For SiGeO4 (Cmmm), I determine with rigid-ion Morse calculations in LAMMPS the biaxial strain in the (001) plane at which the density comes to 5.01 g/cm³ within 0.01 g/cm³. For this question I was limited to -1, 0, +1 and +2 %.

At 0 %, the first calculation yields 5.14 g/cm³. At this point my result was too high. It is known that stretching a crystal usually lowers its density, so the next setting I chose was +1 %, and it yielded 5.07 g/cm³. A straight line through the last two runs reaches the target at about +1.9 %. The nearest available setting is +2 %, which gives 5.01 g/cm³. This matches the target of 5.01 g/cm³ within the tolerance, so I stopped the search after three runs.